Pressure as a control on the minimum optical phonon frequency of Al (P6_3/mmc)

Calculations with r2SCAN in VASP 6.6.1 are used to determine the pressure at which Al (P6_3/mmc) has a minimum optical phonon frequency of 106.19 cm⁻¹, to within 0.70 cm⁻¹. No settings other than 0, 1.5, 3 and 6 GPa were considered in the runs.

At 0 GPa, the initial run returns 98.62 cm⁻¹. With the extreme setting already giving too low a value, the search can only proceed in one direction. The next run therefore uses 3 GPa, and the value it gives is 106.08 cm⁻¹. That result is close enough to the target, so no further runs are needed. In total the search took two runs.